A series of CHGNet 0.3.0 calculations with the chgnet package was used to identify the biaxial strain in the (100) plane at which the volume per atom of CaTa2O6 (P4_2/mnm) comes to 13.11 Å³, within 0.01 Å³. Calculations are available only at the following settings: 0, +0.8, +1.6 and +2.4 %.

The search started at 0 % with a result of 12.90 Å³. It is known that stretching a crystal usually gives it more volume. As the value so far was too low, the search moved to +1.6 %, where the result was 13.04 Å³.

A linear estimate from the last two results places the target near +2.40 %. At the closest available setting, +2.4 %, we obtain 13.12 Å³. This agrees with the target of 13.11 Å³ within the tolerance, and the search ends after three runs.